This search addresses the biaxial strain in the (001) plane at which GeC (zinc blende) attains a minimum direct gap of 3.027 eV (tolerance 0.030 eV), using VASP at the PBEsol level. No settings other than -2, -1, 0, +1 and +2 % were available for the calculations.

At +1 %, a value of 3.208 eV is obtained. Being too high, this value is followed by a second run at 0 %, which is needed to determine the direction of change and gives 3.413 eV. The target is estimated at roughly +1.9 % by a straight line through the last two points. The calculation is performed at the nearest available setting, +2 %, giving 3.008 eV. This result is within the tolerance, so the search was concluded.